A target band gap among crystals with the rock-salt structure

Which of 9 crystals with the rock-salt structure has a band gap of 4.26 eV, within 0.07 eV? To find out, I calculated the band gap with B3LYP in Quantum ESPRESSO 7.5 for one candidate after another. I took the crystal structures as relaxed with PBEsol and did not relax them again. The table below gives the known mean atomic mass of every candidate.

```
candidate  mean atomic mass (u)
CaO                       28.04
MgS                       28.18
BaO                       76.66
CaS                       36.07
LiH                        3.97
RbH                       43.24
AgCl                      71.66
NaH                       12.00
KH                        20.05
```

In my earlier results for crystals with the rock-salt structure, those with a higher mean atomic mass mostly have a smaller band gap. I used this to guide the choice, but only within crystals with the rock-salt structure. I calculated CaS first. The result was 3.84 eV. Too low. I picked CaO next, with a lower mean atomic mass of 28.04 u, and obtained 5.66 eV. From a linear estimate through the last two results, the target lies near a mean atomic mass of 34.22 u. The closest remaining candidate is MgS, at 28.18 u. It gave 4.26 eV. That matches the target of 4.26 eV within the tolerance, which makes this crystal the one sought. The search took three runs.